The target is a mean nearest-neighbour distance of 1.525 Å for BN (zinc blende), within 0.002 Å, and the variable to adjust is the thickness of a film with (110) faces. Each run was a calculation with PBE in ABINIT. Only a fixed set of settings was available for the calculations, namely 3.8, 6.4, 9 and 11.5 Å, so the answer has to be one of these.

Starting at 11.5 Å gives a value of 1.533 Å.
The first run used the setting at one end of the available range, and the value it gave was too high. This meant that only the settings on one side of it were left to try, so the next run used 6.4 Å, which gave 1.511 Å.
Since the target falls between the values at 6.4 Å and 11.5 Å, I tried 9 Å, which lies between them, and it gives 1.525 Å.
This is close enough to 1.525 Å to meet the tolerance, and so the search ended.